We want to know at which biaxial strain in the (0001) plane the density of K2CaC2O6 (R-3m) comes to 2.647 g/cm³, give or take 0.006 g/cm³. The calculations were done with r2SCAN in VASP. Keep in mind that we can run it at -3, -1.5, 0, +1.5 and +3 %, and at no other setting.

The first setting tried was 0 %, and it gave 2.620 g/cm³. Up to now the value is too low. It is known that stretching a crystal usually lowers its density. Following that, the search moves on to -3 %, where the result is 2.682 g/cm³.

Going by a straight line through the last two points, the target should be reached near -1.3 %. The nearest available setting, -1.5 %, gave 2.651 g/cm³. This result is close enough to 2.647 g/cm³, so no further runs are needed. The search took three runs in total.